Finding the biaxial strain in the (11-20) plane at which ZnS (P6_3mc) reaches a target in-plane stress

The question addressed here is which biaxial strain in the (11-20) plane brings the in-plane stress of ZnS (P6_3mc) to -1.82 GPa, to within 0.30 GPa, and it is answered by a series of HSE06 calculations with VASP. Runs are available at -2.4, -1.2, +1.2 and +2.4 % and at no other setting.

At -2.4 %, the starting point of the search, the result is -3.21 GPa.

As the current result is too low and more stretching needs more tensile stress, the search continues on the side this indicates, with -1.2 %. That run gives -1.64 GPa.

Since this falls inside the tolerance, the search ends, after two runs in total.

From interpolation between the runs, a value of exactly -1.82 GPa corresponds to a setting of about -1.34 %.